Which of 12 crystals that contain antimony has a volume per atom of 18.1 Å³, within 0.6 Å³? The volume per atom is calculated for one candidate at a time. The calculations use vdW-DF3-opt1 in Quantum ESPRESSO 7.5.

Each candidate comes with a known mean atomic mass. The values are listed here.

```
candidate  structure  mean atomic mass (u)
Cu3SbTe4       I-42m                102.85
GeSb2S4        I-4m2                 63.48
GaIn6Sb7          R3                115.07
Cu3SbS4        I-42m                 55.08
Cu3SbSe4       I-42m                 78.54
AlIn6Sb7          R3                112.02
Sb2Te3         P-3m1                125.26
Ag6SbAsO8        P23                 60.74
BiSbTeSe2         Cm                123.26
Sb2TeSe2         R3m                105.81
GaInSbAs      Pmc2_1                 95.31
InB2SbP2        P3m1                 53.36
```

Earlier results cover crystals that contain antimony. In them, the volume per atom is mostly larger where the mean atomic mass is higher. This helps decide which candidate to try.

The search begins with GaIn6Sb7. The volume per atom is 34.0 Å³.

Too high. The next candidate needs a lower mean atomic mass. That is InB2SbP2, at 53.36 u. Its result is 18.2 Å³.

This crystal meets the target of 18.1 Å³. The search is complete.